This search looked for the strain along [100] under uniaxial stress that brought the volume per atom of FeAuTe2 (Cm) to 27.06 Å³, within 0.01 Å³, using PBEsol calculations in VASP 6.6.1. Runs were possible only at 0, +1.5, +3 and +4.5 %.

The first calculation was done at 0 % and gave 26.91 Å³.

At this point the result was too low. It is known that stretching a crystal usually gives it more volume, so the search moved to +1.5 %. This gave 26.98 Å³.

A straight line through the last two runs reached the target at about +3.2 %. The nearest available setting was +3 %, which gave 27.02 Å³.

A linear estimate from the last two runs put the target at about +4.5 %, so the next run was at +4.5 %, the closest setting available. It gave 27.06 Å³.

Since this lay within the tolerance, the search was complete.